## Search over the strain along [010] under uniaxial stress for a target volume per atom of SbSI (Pnma)

To locate the strain along [010] under uniaxial stress giving a volume per atom of 30.64 Å³ (within 0.02 Å³) for SbSI (Pnma), a series of rev-vdW-DF2 calculations was run in CP2K. The grid of settings comprised -1.2, 0, +1.2 and +2.4 % only.

Starting at 0 %, we obtained 30.51 Å³. The run so far had given a value that was too low. The next setting, +1.2 %, was taken on the side indicated because stretching a crystal usually gives it more volume. It yielded 30.63 Å³. With this result inside the tolerance, the search ended.